Tuning the density of Bi4TeSeO4 (Cmmm) through the strain along [010] under uniaxial stress

For Bi4TeSeO4 (Cmmm), the goal is a density of 9.68 g/cm³, with a tolerance of 0.01 g/cm³. The setting to vary is the strain along [010] under uniaxial stress, and each run is a PBEsol calculation in VASP. The available runs cover -1, 0, +1 and +2 % and nothing in between.

We start at 0 % and obtain 9.62 g/cm³. So far the result is too low, and stretching a crystal usually lowers its density. That points the search toward -1 %, where the value becomes 9.68 g/cm³. The value meets the target of 9.68 g/cm³ within the tolerance. The search is complete after two runs.